This search seeks the share of Co replaced by Ni for which CoSi2 (fluorite) has a density of 5.032 g/cm³, with a tolerance of 0.010 g/cm³. Each run is a PET-OMAD-S calculation performed in UPET 0.3.1. Calculations are available only at the following settings: 0, 25, 50, 75 and 100 %.

Starting at 75 %, one obtains 4.958 g/cm³.

This is below the target, and a single run does not show in which direction to move. A second run is therefore made at 50 %, giving 5.028 g/cm³.

This value satisfies the tolerance, and the search therefore ends.